Using PBEsol in VASP, we look for the biaxial strain in the (001) plane at which Cu4SeSO2 (P2) reaches a density of 5.906 g/cm³, allowing 0.008 g/cm³ either way. Runs can only be done at the following settings: -2.25, -1.5, -0.75 and 0 %.

Our first run is at 0 %, with a result of 5.808 g/cm³. We know that stretching a crystal usually lowers its density. With the current value too low, that points toward −1.5 %, which comes out at 5.909 g/cm³. This is close enough to the target of 5.906 g/cm³, which ends the search after two runs. If we interpolate between the runs, the value would be exactly 5.906 g/cm³ at about −1.455 %.